Searching among crystals that contain hafnium for a wanted minimum direct gap

Among 15 crystals that contain hafnium, we look for one with a minimum direct gap of 3.4 eV, to within 0.1 eV. Calculations use LDA in GPAW 26.7.0, one candidate per run. The candidates and their volume per atom, as found in earlier calculations, are these:

| candidate | volume per atom (Å³) |
|---|---|
| HfTiO4 (P-42_1m) | 11.125 |
| Hf4CoIr3Sb4 (P-43m) | 19.409 |
| Zr2HfTiO8 (P1) | 10.750 |
| HfPbO3 (cubic perovskite) | 13.608 |
| BaSrHfTiO6 (F-43m) | 12.809 |
| ZrHfO4 (Cmmm) | 12.229 |
| HfAl2CdO6 (P-3m1) | 10.872 |
| HfIrSb (half-Heusler) | 19.995 |
| Hf3GeO8 (P-43m) | 10.298 |
| HfPtSn (half-Heusler) | 20.394 |
| HfSi5N8 (I-4) | 10.322 |
| HfTiO4 (I4_1/a) | 10.200 |
| HfPI (P3m1) | 25.213 |
| SrHfO3 (cubic perovskite) | 13.491 |
| HfO2 (fluorite) | 10.391 |

Among crystals that contain hafnium, a larger volume per atom has mostly gone with a smaller minimum direct gap in earlier results, and this guides which candidate we try.

We start with HfPI. Its minimum direct gap comes out as 1.9 eV. The result is below the target, which points to a crystal with a smaller volume per atom. For Hf4CoIr3Sb4, with a volume per atom of 19.409 Å³, the value obtained is 1.2 eV. The rule of thumb fails for Hf4CoIr3Sb4, whose result moved away from the target. The volume per atom alone does not settle it, so we keep going. Because the result is too low, HfTiO4 (I4_1/a) is calculated next. Its volume per atom of 10.200 Å³ is smaller, and it yields 3.4 eV. The result is close enough to 3.4 eV, so we have found the crystal we were after.